## Search among crystals of space group P-3m1 for a wanted formation energy

Calculations with PBE in VASP 6.6.1 were run one candidate at a time to find which of 17 crystals of space group P-3m1 had a formation energy of −2.4919 eV/atom, within 0.1000 eV/atom. The mean nearest-neighbour distance of each candidate was already known from earlier calculations and is listed below.

| candidate | mean nearest-neighbour distance (Å) |
|---|---|
| Rb3BrCl2 | 3.474 |
| Ta2NbCo9 | 2.567 |
| NbMnSb2 | 2.740 |
| YAl2Si2 | 2.601 |
| ZnPtSn2 | 2.701 |
| CuPdSn2 | 2.711 |
| Zr2MoN3 | 2.241 |
| YScIn2O6 | 2.151 |
| BaSr2Ti3O9 | 2.145 |
| Mg2CdSe3 | 2.780 |
| YSc2F9 | 2.047 |
| CoIr2Si6 | 2.384 |
| In6Sb5P | 2.989 |
| MgZn2Br6 | 2.305 |
| AuPdSn2 | 2.801 |
| ZrAlN2 | 2.153 |
| Ca2Li2Mg2O5 | 2.167 |

Previous results for crystals of space group P-3m1 pointed to a higher formation energy in those with a larger mean nearest-neighbour distance, and this served as the guide for the search. The search began with Mg2CdSe3. Its formation energy was calculated as −0.9711 eV/atom. Since the value was too high, the next candidate had a smaller mean nearest-neighbour distance. This was MgZn2Br6, with a mean nearest-neighbour distance of 2.305 Å, and it gave −0.9095 eV/atom. Against expectation from the rule of thumb, the value for MgZn2Br6 moved away from the target, so other factors besides mean nearest-neighbour distance played a part. The search was continued. Because the last result was too high, YSc2F9, with a smaller mean nearest-neighbour distance of 2.047 Å, was calculated next and gave −4.0220 eV/atom. A straight line through the last two results put the target at a mean nearest-neighbour distance of about 2.174 Å. Of the candidates left, Ca2Li2Mg2O5 came nearest, at 2.167 Å, and it gave −2.5156 eV/atom. With this result close enough to −2.4919 eV/atom, the search among the crystals was complete.